We seek the strain along [11-20] under uniaxial stress that brings the volume per atom of GaP (wurtzite) to 20.843 Å³, within 0.004 Å³, using CHGNet 0.3.0 calculations in the chgnet package. Runs can be made only at 0, +0.8, +1.6 and +2.4 %.

Run 1 (0 %): 20.821 Å³.

The value so far is too low. Since stretching a crystal usually gives it more volume, the next setting is +0.8 %, on the side this indicates. It gives 20.846 Å³.

The target is 20.843 Å³, and this result is within the tolerance. Total: two runs.

Interpolation between the runs places exactly 20.843 Å³ at about +0.704 %.